Among 10 crystals of space group P4/mmm, one with a net spin moment per atom of 0.622 μB within 0.050 μB is the goal. We compute the net spin moment per atom candidate by candidate with PBE in VASP 6.6.1. The table below collects the density of states near the Fermi level of every candidate, taken from earlier calculations.

```
candidate   DOS within 0.2 eV of the Fermi level (states/eV per atom)
CoCuHg2                                                           1.1
MnAl2W                                                            0.6
LaFeSO2                                                           0.6
Ta2MnFe                                                           0.7
La2AlFeS6                                                         0.6
Fe4CoNi2Pd                                                        1.2
Fe2Co3Ni5                                                         1.4
NdTiSO2                                                           0.9
CrMoC2                                                            0.5
TiNbPb2O6                                                         0.3
```

The choice follows a trend from earlier results for crystals of space group P4/mmm: those with a higher density of states near the Fermi level mostly have a larger net spin moment per atom.

A calculation for CrMoC2, the first candidate, yields 0.479 μB. The result falls short of the target. We turn to a crystal with a higher density of states near the Fermi level, LaFeSO2 with 0.6 states/eV per atom, and obtain 0.646 μB. The search therefore ends with this crystal, after two runs.